## Lattice parameter a of AlP (zinc blende) as a function of pressure

At what pressure is the lattice parameter a of AlP (zinc blende) equal to 5.5129 Å, within 0.0040 Å? GFN1-xTB calculations in tblite give the answer. Runs are possible only at the following settings: 0, 1, 2 and 3 GPa.

A run at 0 GPa yields 5.5605 Å. So far the result is too high. Because pressure usually shortens the lattice parameters, the search moves to 1 GPa, which gives 5.5349 Å. By a straight line through the last two points, the target lies at about 1.9 GPa. 2 GPa is the nearest setting and gives 5.5110 Å. That result is close enough to 5.5129 Å. The search stops after three runs.